The aim is to find the pressure at which ScTaGe2O6 (Fm-3m) attains a density of 6.45 g/cm³, to within 0.03 g/cm³. Calculations with PW91 in GPAW provide the answer. Runs are available at 0, 4, 8, 12 and 16 GPa and at no other settings.

Starting at 0 GPa, we find 5.96 g/cm³. The current result is too low, and pressure raises the density. The next run therefore uses 4 GPa and yields 6.10 g/cm³. We continue in the same direction to 8 GPa, since the last step did not go far enough. It gives 6.23 g/cm³. From the last two runs, a linear estimate gives about 14.8 GPa. The nearest setting we can use is 16 GPa, which yields 6.47 g/cm³. This meets the target of 6.45 g/cm³ within the tolerance, so no further runs are needed.

For reference, the table below gives the full sequence of runs described so far.

| pressure (GPa) | density (g/cm³) |
|---|---|
| 0 | 5.96 |
| 4 | 6.10 |
| 8 | 6.23 |
| 16 | 6.47 |